Which of 13 crystals that contain niobium has a formation energy of 0.6674 eV/atom, within 0.1000 eV/atom? Formation energy is calculated one candidate at a time with PBE in CP2K. Candidates and their known mean atomic mass:

| candidate | structure | mean atomic mass (u) |
|---|---|---|
| Ta2NbN3 | P-62m | 83 |
| NbSnPbC | P3m1 | 108 |
| Nb3V3Mn2 | R3m | 68 |
| NbMo2CN2 | P3m1 | 54 |
| LaNbSi2O8 | I-4m2 | 35 |
| NbAlB4 | Pmmm | 27 |
| Hf2Nb2MoN5 | I4mm | 71 |
| TaNb | CsCl type | 137 |
| NbAlO4 | C2/m | 31 |
| Nb7WCN5 | Amm2 | 65 |
| TaNbC2 | Imm2 | 74 |
| Nb2V2WMo | C2/m | 95 |
| Li2TaNbO6 | P4/m | 38 |

For crystals that contain niobium, earlier results link a higher mean atomic mass mostly to a higher formation energy, which guides the next choice. Run 1 is Nb7WCN5, with formation energy at -0.8101 eV/atom. The result is too low, so NbSnPbC follows, its mean atomic mass higher at 108 u. Result 0.7031 eV/atom. This crystal lies within tolerance of the target, and the search is complete.